Our aim is to find the strain along [111] under uniaxial stress at which Li3Sb (Fm-3m) has a minimum direct gap of 2.295 eV, within 0.005 eV. To this end we carry out a series of PBE calculations in FLEUR. The starting point for these calculations was a set of structures already relaxed with r2SCAN. In answering this, we are restricted to the settings at which a run can be made, namely -1, -0.5, 0, +0.5 and +1 %.

Our first run is made at 0 % and returns 2.341 eV. The value is above the target, but from one run alone we cannot tell in which direction to go. A second run at −0.5 % gives 2.350 eV. The last step went the wrong way, so we turn to the other side, to +0.5 %. It gives 2.298 eV. That falls within the tolerance, so no further runs are needed, and the search is complete after three runs.